The question is at which pressure the product of resistivity and mean free path of ZnAu (CsCl type) comes to 7.86 ×10⁻¹⁶ Ω m², within 0.02 ×10⁻¹⁶ Ω m². The runs use PBEsol in Quantum ESPRESSO 7.5. The choice of setting is limited to 0, 5, 10 and 20 GPa.

The search starts at 0 GPa. The result is 8.15 ×10⁻¹⁶ Ω m².

The first run used a setting at one end of the range. Its value was too high. Only settings on one side remain. The next run uses 5 GPa. It gives 8.00 ×10⁻¹⁶ Ω m².

Drawing a straight line through the last two results points to about 9.7 GPa. The next run is at 10 GPa, the nearest possible. It gives 7.87 ×10⁻¹⁶ Ω m².

The setting 10 GPa gives 7.87 ×10⁻¹⁶ Ω m², which meets the target. The search used three runs.